We calculate the mean nearest-neighbour distance of 14 crystals of four elements one by one with LDA in VASP until one reaches 2.2880 Å within 0.0200 Å. For every candidate, the mean atomic mass is known in advance. The table lists it.

| candidate | mean atomic mass (u) |
|---|---|
| Mg6SiTe2C (Fm-3m) | 44 |
| Ti2VC2N (I4mm) | 31 |
| ZrTi2TaSi4 (Pmmm) | 60 |
| Sr2ZrPbO6 (P4/mmm) | 57 |
| NiPtSiGe (Pm) | 89 |
| CoIrSiGe (Pmn2_1) | 88 |
| LiLaNb2O7 (I-4m2) | 40 |
| Al2Ga3As2P3 (Cm) | 51 |
| Nb2TeSeS2 (P3m1) | 76 |
| YGaBiN3 (P3m1) | 68 |
| YTaSi2O8 (I-4m2) | 38 |
| Al3InSb3N (R3m) | 72 |
| Zn4SiIBr3 (P-43m) | 73 |
| ZrTiPb2O6 (Amm2) | 65 |

The choice follows a trend from earlier results for crystals of four elements: where the mean atomic mass is higher, the mean nearest-neighbour distance is mostly larger.

1. The first candidate is ZrTiPb2O6, and its mean nearest-neighbour distance comes out at 2.0320 Å.
2. Too low. We therefore turn to CoIrSiGe, whose mean atomic mass is higher at 88 u, and obtain 2.3316 Å.
3. Too high. We therefore turn to Nb2TeSeS2, whose mean atomic mass is lower at 76 u, and obtain 2.5536 Å.
4. Nb2TeSeS2 does not follow the rule of thumb: its result moves away from the target. Other factors besides mean atomic mass play a part, and we keep searching. To bring the value down, we take YGaBiN3, a crystal with a lower mean atomic mass of 68 u. The result is 2.2960 Å.

This is the crystal in question, and the search ends after four runs.